Determination of the biaxial strain in the (001) plane at which ZrSi2GeO8 (C2/m) attains a prescribed volume per atom

It is asked at which biaxial strain in the (001) plane the volume per atom of ZrSi2GeO8 (C2/m) reaches 9.583 Å³, within 0.010 Å³. The question is answered by calculations with r2SCAN in GPAW 26.7.0. The settings open to calculation are restricted to 0, +0.8, +1.6 and +2.4 %.

A first calculation is made at 0 %, giving 9.400 Å³.

The value obtained so far is too low. Since stretching a crystal usually gives it more volume, the next run is made at +0.8 %, which gives 9.473 Å³.

The target has been approached but not reached, and the next run is accordingly made further on, at +1.6 %. The result is 9.548 Å³.

The last step went in the right direction but not far enough, so the next run is made at +2.4 %. It gives 9.623 Å³.

Between +1.6 % and +2.4 %, which are adjacent among the available settings, the result passes through the target of 9.583 Å³. Neither setting, however, gives a value within the tolerance. The nearest value, 9.548 Å³, is found at +1.6 %, and a straight line between the two results meets the target at about +1.97 %.